Finding a match for a given density in crystals of space group Cmmm

This memo tracks a search over 10 crystals of space group Cmmm. Target density: 4.906 g/cm³, within 0.100 g/cm³. Runs use SevenNet-0 in SevenNet 0.13.0, one crystal at a time.

The table lists the known mean atomic mass of each candidate.

| candidate | mean atomic mass (u) |
|---|---|
| Ta2O5 | 63.1 |
| Al4CuRh | 45.7 |
| NbPO4 | 31.3 |
| SnSiO4 | 35.1 |
| GeSn3O8 | 46.4 |
| HfSnO4 | 60.2 |
| YGa7N8 | 43.1 |
| ScAlIn2N4 | 44.7 |
| Hf3SnO8 | 65.2 |
| Mg3ZnO4 | 25.3 |

For crystals of space group Cmmm, earlier results show a trend: those with a higher mean atomic mass mostly have a higher density. The search uses this.

Start: Hf3SnO8, with a density of 9.760 g/cm³. Too high. We choose Mg3ZnO4, with a lower mean atomic mass of 25.3 u. It gives 4.291 g/cm³. The last two results, on a straight line, point to a mean atomic mass of about 29.8 u. NbPO4 (31.3 u) is nearest and gives 5.337 g/cm³. Summary after three runs: the wanted crystal should have a mean atomic mass from 25.3 u to 31.3 u. This estimate comes from the results and the search rule. No remaining candidate fits the interval. The best result was 5.337 g/cm³, for NbPO4.